The task: find the biaxial strain in the (001) plane at which ZrHfO4 (Pc) has a strain normal to the plane of -1.1 %, give or take 0.1 %. Each trial is a PBEsol calculation run in VASP. Keep in mind that results can be obtained for -1.6, -0.8, +0.8 and +1.6 % only, so those are the settings we can check.

At -1.6 %, the first calculation gives 1.2 %. The value so far is too high. Since a crystal that is stretched in a plane usually gets thinner across it, the next setting should be +0.8 %. It gives -0.6 %.

A straight line through the last two runs reaches the target at about +1.47 %. The nearest available setting is +1.6 %, and it gives -1.1 %. We are done. At +1.6 % the result is -1.1 %, close enough to the target of -1.1 %, after three runs in total.